Screening crystals that contain nitrogen for a given effective electron mass

The question was which of these 12 crystals that contain nitrogen reaches an effective electron mass of 0.347 mₑ, give or take 0.020 mₑ. I worked through them one by one with MS2 in GPAW.

The table below lists the minimum direct gap of each candidate, which I took from earlier calculations.

```
candidate    structure  minimum direct gap (eV)
AlBN2            P-4m2                     3.47
GaBN2              R3m                     3.14
AlN        zinc blende                     4.51
NaCNO              R3m                     4.99
ScInN2           P-4m2                     1.91
HfPbN2          P4/nmm                     0.59
InBN2             P3m1                     0.84
GaN        zinc blende                     1.60
Al4SeCN2         I-42m                     0.71
LaBe2N2Cl        P-6m2                     1.65
GaBN2             P3m1                     3.13
GaAlN2           P-4m2                     2.88
```

I chose with one rule in mind: for crystals that contain nitrogen, earlier results show the minimum direct gap and the effective electron mass mostly rise together, so a larger minimum direct gap points to a larger effective electron mass.

I began with Al4SeCN2 and found an effective electron mass of 0.225 mₑ.

As the last result was too low, the search moved to a larger minimum direct gap and took GaN (1.60 eV), giving 0.130 mₑ.

GaN went the wrong way, contrary to what I expected from its minimum direct gap. So minimum direct gap is only part of the picture, and I continued. As the last result was too low, the search moved to a larger minimum direct gap and took GaBN2 (R3m) (3.14 eV), giving 0.438 mₑ.

The last two points, on a straight line, suggest a minimum direct gap of about 2.69 eV. Among those left, GaAlN2 is nearest with 2.88 eV. It came out at 0.237 mₑ.

Too low. Next I took GaBN2 (P3m1), whose minimum direct gap is larger (3.13 eV), and got 0.344 mₑ.

So this is the crystal I was looking for, and I stopped after five runs.